For AlAuPt10P2 (Pmmm), the task is to find the biaxial strain in the (001) plane at which the volume per atom comes to 15.67 Å³, give or take 0.02 Å³. The runs were done with PBE in VASP 6.6.1. Keep in mind that we can only run the calculations at 0, +0.75, +1.5 and +2.25 %, so the answer has to be one of those settings.

Starting at 0 %, the value is 15.64 Å³. The current result is too low, and stretching a crystal usually gives it more volume. Putting those two together, the next setting to try was +1.5 %. It gave 15.78 Å³.

With the target somewhere between 0 % and +1.5 %, the obvious next setting is +0.75 %. The result is 15.72 Å³. Neither 0 % nor +0.75 % gives a value within the tolerance, although the target of 15.67 Å³ lies between their results and they are adjacent settings. The closest is 0 %, with 15.64 Å³. A linear estimate places the target at about +0.28 %.